The density of states near the Fermi level of crystals that contain molybdenum: a targeted search

Which of 9 crystals that contain molybdenum has a density of states near the Fermi level of 0.500 states/eV per atom, within 0.010 states/eV per atom? The candidates are calculated one by one with PBE in CP2K 2026.2. Prior to these calculations, all structures were relaxed with LDA. The mean atomic mass of each candidate is already known and is listed below.

| candidate | structure | mean atomic mass (u) |
|---|---|---|
| NbMoN2 | P6_3/mmc | 54.2 |
| TaMoN2 | P-3m1 | 76.2 |
| Mo2N | I4_1/amd | 68.6 |
| NbW2Mo3 | C2/m | 124.7 |
| WMo3N4 | P-6m2 | 66.0 |
| TaWMoP3 | P3m1 | 92.3 |
| WMoN2 | Pmm2 | 77.0 |
| MoSiGe | I4mm | 65.6 |
| WMo2C3 | P-6m2 | 68.6 |

Among crystals that contain molybdenum, a higher mean atomic mass has mostly gone with a higher density of states near the Fermi level in earlier results, and the search makes use of this. A first calculation for NbMoN2 yields 0.307 states/eV per atom. This is too low, so a crystal with a higher mean atomic mass is taken next: WMoN2, whose mean atomic mass is 77.0 u. It gives 0.501 states/eV per atom. The result matches the target of 0.500 states/eV per atom, so this is the crystal that was looked for.